## Finding the biaxial strain in the (0001) plane that gives TaMoSeS3 (P3m1) the volume per atom we want

We run CP2K 2026.2 with rev-vdW-DF2 on TaMoSeS3 (P3m1) and change the biaxial strain in the (0001) plane until the volume per atom lands on 19.42 Å³, within 0.05 Å³. The settings we can actually compute are 0, +1, +2 and +3 %, and that is the full list.

We begin with +2 %, which gives 20.08 Å³. Right now we are too high. Here the physics helps: stretching a crystal usually gives it more volume. That points us to +1 %, which gives 19.76 Å³. Fitting a straight line to the last two results, we land at roughly -0.1 %. The closest setting is 0 %, and there we get 19.45 Å³. Close enough: the result sits within the tolerance, so the search ends here.